### Candidate selection for a required band gap among crystals of space group R32

This memo sets out a search among 10 crystals of space group R32 for a band gap of 4.446 eV within 0.100 eV, calculating one candidate at a time with PBE in Quantum ESPRESSO. The geometries used here are those obtained from an earlier relaxation with PBEsol. Known values of mean atomic mass for the candidates are as follows.

\begin{tabular}{lr}
\hline
candidate & mean atomic mass (u) \\
\hline
LiAgOs2O6 & 59.1 \\
AlInO3 & 38.0 \\
MgGeO3 & 29.0 \\
BaZrGa2O6 & 46.4 \\
MgSiO3 & 20.1 \\
YAlO3 & 32.8 \\
Y2SnPbO6 & 60.0 \\
MgSnO3 & 38.2 \\
ScAlO3 & 24.0 \\
ZrGa2PbO6 & 53.4 \\
\hline
\end{tabular}

Earlier results for crystals of space group R32 show that those with a higher mean atomic mass mostly have a smaller band gap. This guides the choice of candidates.

BaZrGa2O6 was calculated first and gives 2.697 eV. The value falls short of the target. We therefore moved to MgGeO3, whose mean atomic mass is lower at 29.0 u, and obtained 3.062 eV. Next comes MgSiO3, chosen for its lower mean atomic mass of 20.1 u because the last result was too low, and it yields 5.153 eV. From the last two results, a linear estimate puts the target at a mean atomic mass of roughly 23.1 u. Among those left, ScAlO3 is nearest with 24.0 u. It yielded 4.443 eV. This crystal fits the target, and the search stops here.